# A search over biaxial strain in the (001) plane for a given band gap in ZrTi3O8 (P-4m2)

To see at which biaxial strain in the (001) plane ZrTi3O8 (P-4m2) attains a band gap of 2.666 eV, within 0.020 eV, we run a sequence of calculations with r2SCAN in VASP 6.6.1. The crystal structures were relaxed beforehand with PBE. It is worth stating the constraint explicitly: the only settings available for runs are -2.4, -1.2, 0, +1.2 and +2.4 %.

At 0 %, the starting point, the result is 2.420 eV. The value is below the target. With a single point the direction is not yet known, so a second run follows at +2.4 %. It gives 2.234 eV. From a linear estimate based on the last two runs, the target should lie near -3.2 %. The run at -2.4 %, as close as the settings allow, gives 2.669 eV. That meets the tolerance, and we can stop after three runs.